Searching crystals that contain tellurium for a target Fermi velocity

Using r2SCAN in VASP 6.6.1, we calculate the Fermi velocity of 8 crystals that contain tellurium one after the other until one of them comes within 0.1 ×10⁵ m/s of 5.4 ×10⁵ m/s. We took the structures as relaxed with PBE and did not relax them again.

The mean atomic mass is known beforehand for all candidates and is given in the following table.

<table>
<tr><th>candidate</th><th>structure</th><th>mean atomic mass (u)</th></tr>
<tr><td>Cd2TeSe</td><td>P4/mmm</td><td>107.8</td></tr>
<tr><td>AlAuTe2</td><td>R-3m</td><td>119.8</td></tr>
<tr><td>HgSnTeS</td><td>R3m</td><td>119.7</td></tr>
<tr><td>BiTe</td><td>R-3m</td><td>168.3</td></tr>
<tr><td>ZnCoTeO</td><td>R3m</td><td>67.0</td></tr>
<tr><td>Cd2TeS</td><td>R-3m</td><td>96.1</td></tr>
<tr><td>NiTe</td><td>NiAs type</td><td>93.1</td></tr>
<tr><td>PtTeS</td><td>P3m1</td><td>118.2</td></tr>
</table>

Earlier results for crystals that contain tellurium show that those with a higher mean atomic mass mostly also have a higher Fermi velocity. We used this to guide the choice of candidates.

The first candidate is PtTeS, and its Fermi velocity comes out as 4.4 ×10⁵ m/s. To bring the value up, we take AlAuTe2, which has a higher mean atomic mass (119.8 u). This gives 7.0 ×10⁵ m/s. To bring the value down, we take HgSnTeS, which has a lower mean atomic mass (119.7 u). This gives 6.3 ×10⁵ m/s. After three runs, the search ends without a match. The results so far and the rule that guided the search both point to a wanted crystal with a mean atomic mass between 118.2 u and 119.7 u, but none of the candidates not yet tried falls in that range. The closest result was that of HgSnTeS, at 6.3 ×10⁵ m/s.